Screening crystals of space group R3 that contain arsenic by their Young's modulus

We search among 13 crystals of space group R3 that contain arsenic for one whose Young's modulus equals 75 GPa to within 1 GPa. Each candidate is calculated in turn, using GFN1-xTB in tblite 0.8.0. Before the search begins, it helps to recall the mean nearest-neighbour distance of each candidate, which earlier calculations have already provided. These values are given in the following table.

```
candidate    mean nearest-neighbour distance (Å)
In6AsP5                                   2.5877
AlGa5As4P2                                2.4353
Al8AsP7                                   2.3541
In8AsP7                                   2.5569
In7As6P                                   2.6134
Ga5InAs6                                  2.4851
AlGa5As6                                  2.4645
AlGa7As6P2                                2.4230
Al6AsP5                                   2.3969
AlGa7Sb2As6                               2.4845
AlGa7As6N2                                2.2234
Al5InAsP5                                 2.4065
Al7As6P                                   2.3953
```

Earlier results for crystals of space group R3 that contain arsenic show that those with a larger mean nearest-neighbour distance mostly have a lower Young's modulus. This trend guides the choice of which candidate to try next.

Taking In8AsP7 first, we obtain 70 GPa. Because the last value is too low, the next candidate should have a smaller mean nearest-neighbour distance. Ga5InAs6, at 2.4851 Å, is chosen and yields 71 GPa. Being below the target, the result points toward a smaller mean nearest-neighbour distance, so we calculate AlGa5As6 (2.4645 Å) and find 75 GPa. Because this result meets the target of 75 GPa within the tolerance, this crystal is the one the search was after.